Tuning the in-plane stress of SrAg2Si2 (I4/mmm) by biaxial strain in the (001) plane

Target: an in-plane stress of -2.51 GPa for SrAg2Si2 (I4/mmm), within 0.20 GPa. The setting varied is biaxial strain in the (001) plane, and the in-plane stress is calculated with PET-OMAD-S using UPET. Only the following settings can be checked: -2, -1, +1 and +2 %.

Run 1 was made at +2 % and gave 2.29 GPa. At this stage the value is too high. Given that more stretching needs more tensile stress, -1 % is the setting to try. It returns -1.09 GPa. The next setting comes from a straight line through the last two runs, which hits the target at roughly -2.3 %. Nearest available is -2 %, with -2.46 GPa. The result meets the target (-2.51 GPa) within tolerance. Search complete.